The aim is to find, among 10 crystals that contain germanium, one whose transverse speed of sound comes to 1.3 km/s, within 0.1 km/s. I ran PBEsol in VASP for one candidate at a time. From earlier calculations I already have the volume per atom of every candidate. They are listed here:

| candidate | volume per atom (Å³) |
|---|---|
| NiRuSiGe (Pmn2_1) | 13.261 |
| Zr2GeSnO8 (Cmm2) | 11.768 |
| LaTaSiGeO8 (I-4m2) | 12.235 |
| Si3Ge3N8 (R3) | 10.427 |
| TiSi2GeO8 (P-1) | 8.851 |
| TaWGe4 (P4/mmm) | 15.376 |
| Cs2GeF6 (Fm-3m) | 19.756 |
| GeSnO4 (I4_1/a) | 10.388 |
| CaCoNiGe2 (I-4m2) | 15.893 |
| Si4Ge3C (P-43m) | 17.925 |

The choice of candidates follows earlier results for crystals that contain germanium: there, those whose volume per atom is larger mostly have a transverse speed of sound that is lower.

For the first candidate, Si3Ge3N8, I obtained 5.1 km/s. Since the result was too high, the next candidate needed a larger volume per atom. I chose Cs2GeF6, with 19.756 Å³, and got 1.3 km/s. This crystal is the one I was looking for, so the search ends here.